Calculations with PET-OMat-S in UPET, one candidate at a time, are used to find which of 14 crystals of space group Cm has a minimum optical phonon frequency of 95 cm⁻¹, allowing 3 cm⁻¹. What earlier calculations tell us about the bulk modulus of the candidates is summarised in this table.

| candidate | bulk modulus (GPa) |
|---|---|
| BiSbTe2Se | 8.43 |
| GaIn2AsP2 | 57.49 |
| CdPbSeS | 22.63 |
| NbW4Si7Ge3 | 191.66 |
| AlGa2In2As5 | 55.38 |
| ZrHfSi3Ge | 116.86 |
| TiSnSe2S2 | 34.17 |
| TiSiC2 | 175.60 |
| AlIn6As5N2 | 60.87 |
| MnFe2CoB2 | 181.12 |
| ZnCd3Te2Se2 | 40.53 |
| GaIn3Bi2Sb2 | 33.22 |
| Ti2BiSbO6 | 56.95 |
| Ni3Au2Sn2 | 114.66 |

In earlier calculations on crystals of space group Cm, a higher bulk modulus has mostly been accompanied by a higher minimum optical phonon frequency, which gives the search a sensible direction.

1. First in line is CdPbSeS, with a calculated minimum optical phonon frequency of 18 cm⁻¹.
2. Since the value is below the target, the search moves to a crystal with a higher bulk modulus, namely TiSiC2 (175.60 GPa), which gives 56 cm⁻¹.
3. Being too low, the result points towards a higher bulk modulus, so NbW4Si7Ge3 is tried next. Its bulk modulus is 191.66 GPa, and it yields 97 cm⁻¹.

At 97 cm⁻¹, NbW4Si7Ge3 hits the target, and it took three runs to find it.